Matching the mean nearest-neighbour distance of Al3CuAg (P2/m) to a target by changing the strain along [100] under uniaxial stress

The aim is to find the strain along [100] under uniaxial stress at which Al3CuAg (P2/m) has a mean nearest-neighbour distance of 2.5479 Å, to within 0.0005 Å. Calculations use PBEsol in GPAW. Calculations can be done at -0.5, 0, +0.5 and +1 % only.

The first run, at 0 %, gives 2.5393 Å.
This lies below the target. A second setting, +1 %, is tried to find the direction. The result is 2.5377 Å.
Wrong direction. The next setting is −0.5 %, on the other side, which gives 2.5479 Å.
This value is within the tolerance of the target. The search took three runs in total.

Runs, in the order they were made:

```
strain (%),mean nearest-neighbour distance (Å)
0,2.5393
1,2.5377
-0.5,2.5479
```